It was to be determined at which biaxial strain in the (11-20) plane the density of VInC2 (R3m) comes to 5.490 g/cm³ within 0.010 g/cm³. Calculations were performed with VASP 6.6.1 at the PBEsol level. Calculations can be performed only at the following settings: 0, +1.5, +3 and +4.5 %.

The first run, at 0 %, gave 5.780 g/cm³.

A value that is too high has been obtained up to this point. Since stretching a crystal usually lowers its density, the setting +3 % is selected next, and the result is 5.591 g/cm³.

A straight line through the last two runs reaches the target at about +4.6 %. The nearest available setting, +4.5 %, was used next and gave 5.491 g/cm³.

The target of 5.490 g/cm³ is thus met within the tolerance, and the search is ended after three runs.

The following table lists every run in the sequence in which it was carried out.

| strain (%) | density (g/cm³) |
|---|---|
| 0 | 5.780 |
| 3 | 5.591 |
| 4.5 | 5.491 |